Target: a minimum direct gap of 4.002 eV, within 0.090 eV, among 10 crystals of space group I4_1/a. Each candidate is calculated in turn using PBEsol in ABINIT. Below is the mean nearest-neighbour distance of each candidate, taken from earlier calculations.

| candidate | mean nearest-neighbour distance (Å) |
|---|---|
| YVO4 | 1.824 |
| MoPbO4 | 1.914 |
| SrMoO4 | 1.907 |
| YNbO4 | 1.947 |
| LuVO4 | 1.817 |
| CaMoO4 | 1.885 |
| BaMoO4 | 1.935 |
| LiLuF4 | 1.939 |
| VAlO4 | 1.749 |
| YTaO4 | 1.950 |

For crystals of space group I4_1/a, earlier data link a larger mean nearest-neighbour distance to a larger minimum direct gap in most cases, and this steers the selection.

First comes CaMoO4. Its minimum direct gap is 3.344 eV.

Below target. Next is MoPbO4, whose mean nearest-neighbour distance is larger, at 1.914 Å. It returns 2.686 eV.

Contrary to the rule of thumb, the result for MoPbO4 moves away from the target, so the mean nearest-neighbour distance is only a rough guide. The search continues. As the value is below the target, YTaO4 is chosen next for its larger mean nearest-neighbour distance of 1.950 Å. It yields 4.733 eV.

That is too high. The next candidate has a smaller mean nearest-neighbour distance: BaMoO4 (1.935 Å), which gives 4.021 eV.

Close enough to 4.002 eV, so this crystal is the one looked for.